Finding the biaxial strain in the (100) plane that gives SrCrO2 (P4/mmm) a chosen volume per atom

The question is which biaxial strain in the (100) plane brings the volume per atom of SrCrO2 (P4/mmm) to 14.1 Å³, within 0.1 Å³. Runs with SevenNet-l3i5 in SevenNet are used to find it. The available runs cover the settings -1, 0, +1 and +2 %. No other setting can be run.

The initial setting is +2 %. It gives 14.8 Å³. It is known that stretching a crystal usually gives it more volume. With the current value too high, this fixes the side on which the next setting lies. The run at +1 % gave 14.6 Å³. Following a straight line through the two latest results, the target should lie near -1.5 %. The run is made at -1 % and yields 14.2 Å³. This result lies within the tolerance, so the search ends here.

All runs are collected in the following table. They appear in the order in which they were carried out.

```json
[
  {"strain (%)": 2, "volume per atom (Å³)": 14.8},
  {"strain (%)": 1, "volume per atom (Å³)": 14.6},
  {"strain (%)": -1, "volume per atom (Å³)": 14.2}
]
```